One by one, 12 crystals of space group Cc can be calculated with PBEsol in the unnamed code. The question is which of them has a volume per atom of 25.960 Å³, within 0.500 Å³. The mean atomic mass of every candidate is already known and listed below.

```
candidate   mean atomic mass (u)
In2Se3                      93.3
VNiAsO6                     31.2
HfSiN2O                     50.1
TiGeN2O                     32.9
AlGaInAs2P                  65.4
Ga3AsP2                     57.7
VCuAsO6                     31.7
VNiSbO6                     36.4
AlGaInN3                    42.3
VNiBiO6                     46.1
InCuSeS                     72.3
AlGaO3                      28.9
```

Among crystals of space group Cc, a higher mean atomic mass has mostly gone with a larger volume per atom in earlier results, and the search uses this to pick candidates. For VNiBiO6, the first candidate, the result is 13.672 Å³. Since the result is too low, the search turns to InCuSeS, whose mean atomic mass is higher at 72.3 u. Its result is 22.335 Å³. The result is too low. Aiming higher, we pick a candidate with a higher mean atomic mass, namely In2Se3 with 93.3 u, and obtain 28.474 Å³. The search ends without a match. Going by the results so far and the rule that steered the search, the crystal sought should have a mean atomic mass between 72.3 u and 93.3 u, yet none of the untried candidates falls in that range. The closest result came from In2Se3, at 28.474 Å³.